# Choosing biaxial strain in the (100) plane to set the strain normal to the plane of In4Se3S (Cm)

Using PBE+D3(BJ) in VASP 6.6.1, I look for the biaxial strain in the (100) plane at which In4Se3S (Cm) reaches a strain normal to the plane of 2.345 %, within 0.200 %. Runs are available at -3, -1.5, +1.5 and +3 % and at no other settings.

I start at +1.5 % and obtain -1.231 %.

Result so far: too low. It is known that a crystal that is stretched in a plane usually gets thinner across it, which points to -3 %. That run gives 2.234 %.

This result lies within the tolerance of the target, and I stop after two runs.